For AlGaIn2S6 (P-6m2), we search for the pressure that gives a density of 4.229 g/cm³, within 0.005 g/cm³. Each run uses PET-OMat-S+D3(BJ) in UPET. The workflow accepts only 0, 0.5, 1, 1.5 and 2 GPa as settings, so the answer has to come from this list.

At 0 GPa, the first calculation yields 4.152 g/cm³. So far the result is too low. We know that pressure raises the density, so the next run uses 0.5 GPa and gives 4.177 g/cm³. A straight line through the last two points meets the target at roughly 1.54 GPa. At 1.5 GPa, the nearest setting, we get 4.227 g/cm³. This lies within the tolerance, so the search stops here after three runs.